**Finding the biaxial strain in the (11-20) plane that gives Si3Ge3N8 (P-6) the wanted density**

Goal: the biaxial strain in the (11-20) plane that brings the density of Si3Ge3N8 (P-6) to 4.19 g/cm³, within 0.01 g/cm³. Each run is a calculation with PBE in VASP. For reference, the settings that can be run are 0, +0.8, +1.6 and +2.4 %. Values in between cannot be computed directly.

First run: at 0 %, the value is 4.24 g/cm³.
The value so far is too high. Since stretching a crystal usually lowers its density, the next run moves to +0.8 %, which gives 4.19 g/cm³.
The result is within the tolerance, so no further runs are needed. The search took two runs in total.